**Finding the biaxial strain in the (0001) plane that gives Se (P3_121) a chosen density**

We look for the biaxial strain in the (0001) plane at which the density of Se (P3_121) reaches 5.144 g/cm³, within 0.020 g/cm³, using PBE+D3(BJ) in CP2K 2026.2. The available settings are 0, +1.5, +3 and +4.5 %, and runs are limited to these.

First, at 0 %: 5.396 g/cm³. The value so far is too high. Since stretching a crystal usually lowers its density, the next run uses +1.5 %, which gives 5.275 g/cm³. Next, a linear estimate: about +3.1 %. The nearest available setting is +3 %, and it gives 5.158 g/cm³. The target of 5.144 g/cm³ is thus met within the tolerance after three runs.